### Finding the biaxial strain in the (0001) plane at which WMoSe2S2 (P3m1) reaches the wanted volume per atom

The task is to find the biaxial strain in the (0001) plane giving WMoSe2S2 (P3m1) a volume per atom of 19.42 Å³, to within 0.07 Å³. Runs are done with PBE+D3(BJ) in VASP. Only the settings 0, +1.5, +3 and +4.5 % are available for runs.

The first run, at 0 %, gives 18.49 Å³. It is known that stretching a crystal usually gives it more volume. With the value too low, the next setting is +1.5 %, and it gives 18.95 Å³. A linear estimate from the last two runs puts the target near +3.0 %. We run at +3 %, the closest available setting, and get 19.41 Å³. This is within tolerance of the target, so the search ends.